At which biaxial strain in the (0001) plane does the volume per atom of In4Te2SeS (P3m1) come to 31.50 Å³, within 0.03 Å³? Calculations with PBE+D3(BJ), run in SIESTA, are used to settle this. Calculations are limited to a fixed set of settings, namely -1.5, -1, -0.5 and 0 %.

Starting at -0.5 %, the workflow obtains 31.86 Å³. It is known that stretching a crystal usually gives it more volume. With the value so far too high, the workflow continues on the side this indicates and calculates -1.5 %, which yields 31.48 Å³.

The result is within the tolerance, so the workflow accepts it and stops the search. If the results are interpolated, exactly 31.50 Å³ corresponds to a setting of about -1.447 %.